The aim of this numerical experiment is to find the strain along [11-20] under uniaxial stress at which the volume per atom of Si5Sn7 (P3m1) reaches 28.22 Å³, within 0.04 Å³, using GFN1-xTB calculations in tblite. The setup permits computations at -2.4, -1.2, 0, +1.2 and +2.4 %, and no further settings are included in the series.

We begin at -2.4 %, where the calculation yields 27.84 Å³. As the current result is too low and stretching a crystal usually gives it more volume, the search continues on the side this indicates, with 0 %. That run gives 28.22 Å³. That is close enough to the target, so the search stops at this point, having taken two runs.